The question: which of 12 crystals that contain tantalum has a formation energy of -0.4586 eV/atom, within 0.1000 eV/atom? The formation energy is calculated with r2SCAN+rVV10 in the unnamed plane-wave code, for one candidate at a time. The mean atomic mass of each candidate is known in advance. Here it is.

```
candidate,structure,mean atomic mass (u)
TaNiSi4,R-3m,58.66
TaPt2S6,C2/m,84.83
Ta2CuP3F3,Cm,63.93
TaPb2BiO6,P4/mmm,90.03
TaAlPb2O6,Amm2,71.83
Ba2TaAlO6,Fm-3m,57.86
TaCo2Rh,P4/mmm,100.43
HfTaNbRu3,P4mm,125.93
TaVB4,Pmma,45.86
Ca4TaNbAl2O12,I4/mmm,34.01
TaAlO4,Pc,45.32
TaC,NiAs type,96.48
```

Among crystals that contain tantalum, a higher mean atomic mass mostly goes with a higher formation energy. We use this to choose the next candidate.

The first candidate is TaAlPb2O6. Its formation energy comes out at -2.4848 eV/atom. This is below the target. Next comes HfTaNbRu3, whose mean atomic mass is higher: 125.93 u. It gives -0.4730 eV/atom. This is the crystal we were looking for.